**Which biaxial strain in the (0001) plane gives In2S3 (R-3m) the wanted strain normal to the plane**

I looked for the biaxial strain in the (0001) plane that gives In2S3 (R-3m) a strain normal to the plane of -1.3 %, allowing 0.1 % either way. The calculations use r2SCAN+rVV10 in VASP. The available runs cover -1.5, -0.75, +0.75 and +1.5 % and nothing in between.

My first calculation is at -0.75 %. It gives 0.7 %.

With the value too high, I used what is known from physics: a crystal that is stretched in a plane usually gets thinner across it. That pointed me to +1.5 %, and the run gave -1.3 %.

This lies close enough to the target of -1.3 %, and I stopped after two runs.